Problem: 12 indium-doped crystals are candidates for a change in volume per atom of 1.22 %, within 0.20 %. We calculate them one by one with PBE in VASP. Start from distance to the site's neighbours, known for each candidate from earlier calculations.

```
candidate  crystal structure                      defect  mean distance to neighbours (Å)
Si3Ge2O10                 C2  In-doped, cell of 30 atoms                           2.0467
Cd3Se2S                P-3m1  In-doped, cell of 24 atoms                           2.8437
SiGe3                   P3m1  In-doped, cell of 36 atoms                           2.6126
AlGa                    Aem2  In-doped, cell of 32 atoms                           2.8641
Ni2SiO4               spinel  In-doped, cell of 28 atoms                           2.1660
NaAu2            cubic Laves  In-doped, cell of 24 atoms                           2.8011
SnPb3Se4                R-3m  In-doped, cell of 32 atoms                           3.0579
Mo3Si                  Fm-3m  In-doped, cell of 32 atoms                           2.7752
Sb                      R-3m  In-doped, cell of 32 atoms                           2.9746
VO2                 P4_2/mnm  In-doped, cell of 24 atoms                           2.1504
Cd2SeSO8                  Pm  In-doped, cell of 24 atoms                           2.2880
Si3N4                  I-43d  In-doped, cell of 28 atoms                           2.0836
```

For indium-doped crystals, earlier results show that those with a larger distance to the site's neighbours mostly have a smaller change in volume per atom, so the choice follows distance to the site's neighbours.

We start with In-doped SiGe3: 1.56 %. Since the value is too high, In-doped Mo3Si follows, its distance to the site's neighbours being larger at 2.7752 Å. It yields 1.84 %. With In-doped Mo3Si, the result departs from the target despite the rule of thumb. Distance to the site's neighbours is therefore not everything, and we proceed. To bring the value down, we choose a larger distance to the site's neighbours. In-doped AlGa has 2.8641 Å and gives 1.41 %. This is the one looked for. It agrees with 1.22 % within the tolerance.